At what biaxial strain in the (0001) plane does the minimum direct gap of ZrSiC2 (P6_3mc) reach 0.98 eV, to within 0.01 eV? In this example we answer that question with PBE calculations in GPAW. You cannot pick any setting you like, though. A run can be carried out at -0.75, 0, +0.75 and +1.5 % only.

Our first calculation is at 0 %. The result is 0.91 eV. Since the result is too low and one point tells us nothing about the direction, we add a run at -0.75 %. This gives 0.88 eV.

The last two runs define a straight line, which crosses the target near +1.75 %. The closest setting on offer is +1.5 %. It gives 0.98 eV. That is close enough to the target of 0.98 eV, and we can stop.